I looked for the strain along [0001] under uniaxial stress at which the volume per atom of Al3GaAsP3 (R3m) reaches 20.882 Å³, within 0.020 Å³, by calculating it with MACE-MPA-0+D3(BJ) in MACE. Only 0, +1, +2 and +3 % can be used as settings.

At +2 %, the first calculation yields 21.001 Å³. At this point the result was too high. It is known that stretching a crystal usually gives it more volume, so the next run used +1 % and gave 20.896 Å³. This is within the tolerance of the target, so I stopped the search here.